I searched for the share of In replaced by Al at which the band gap of ScIn2N3 (Cc) is 1.681 eV, give or take 0.080 eV, using PBE in VASP 6.6.1. The setup allows runs at 0, 25, 50, 75 and 100 %, but not at any other setting.

The first run, at 0 %, gave 1.255 eV.

After the first result came back too low at an end of the range, the search could only go one way. 25 % was next in line and returned 1.665 eV.

With that, the target of 1.681 eV is met within the tolerance, and the search is done.